Calculations with revPBE+D3(BJ) in SIESTA 5.4.2 were used to find the strain along [11-20] under uniaxial stress at which AlN (wurtzite) has a minimum direct gap of 4.39 eV, within 0.02 eV. Only the settings 0, +1, +2 and +3 % can be computed.

At 0 %, the first calculation gave 4.50 eV. The search began at an extreme setting. That run gave a value above the target. All remaining candidates therefore lie on one side. The next run, at +1 %, gives 4.42 eV. The last step went the right way but not far enough, so the next run was at +3 %, further on. It gave 4.26 eV. The target falls between the values at +1 % and +3 %. A run at the intermediate setting +2 % gave 4.34 eV. No available setting meets the tolerance. The results for +1 % and +2 %, two adjacent settings, lie on either side of 4.39 eV. The better of these is +1 %, giving 4.42 eV. Interpolating linearly between them, the target would be reached at about +1.4 %.

The table below lists all runs described above in the order in which they were performed.

| strain (%) | minimum direct gap (eV) |
|---|---|
| 0 | 4.50 |
| 1 | 4.42 |
| 3 | 4.26 |
| 2 | 4.34 |